For Si5Ge (P2/m), the pressure is to be found at which the lattice parameter a equals 6.693 Å within 0.003 Å. Runs are made with Tersoff in LAMMPS. Calculations are available only at the settings 0, 1, 2 and 3 GPa.

The initial run is carried out at 1 GPa and gives 6.668 Å.

The current value being too low, the next setting is taken on the side indicated by the fact that pressure usually shortens the lattice parameters. At 0 GPa, 6.691 Å is found. With this result inside the tolerance, the search is complete after two runs.